Which thickness of a film with (11-20) faces gives InAlSb2 (R3m) an ionisation energy of 4.961 eV, allowing 0.020 eV? The answer comes from calculations with HSE06@PBE, run in GPAW 26.7.0. Before these calculations, all structures were relaxed with a different method, PBE. Runs can only be done at 4.5, 6.8, 9.1 and 11.4 Å. Nothing in between is available.

The search begins at 6.8 Å, with a result of 5.035 eV. The first value lies above the target. Which way to move is not yet known, so a second run follows at 4.5 Å, with 5.287 eV.

Moving in the opposite direction, to 9.1 Å, gives 5.003 eV. Not far enough yet, so the search moves on to 11.4 Å, which gives 4.961 eV. The target of 4.961 eV is met within the tolerance, and the search finishes after four runs.

All runs from this section appear below in the order of calculation.

| thickness (Å) | ionisation energy (eV) |
|---|---|
| 6.8 | 5.035 |
| 4.5 | 5.287 |
| 9.1 | 5.003 |
| 11.4 | 4.961 |